At which biaxial strain in the (0001) plane does the mean nearest-neighbour distance of Co3Cu (P-6m2) reach 2.454 Å, within 0.001 Å? Answered by PET-OMat-S calculations in UPET. The settings are limited to -1.6, -0.8, 0, +0.8 and +1.6 %.

Run 1, at 0 %, gives 2.458 Å.

Because stretching a crystal usually moves its atoms apart and the current value is too high, -0.8 % is tried next. It gives 2.454 Å.

This is within tolerance, and the search ends after two runs.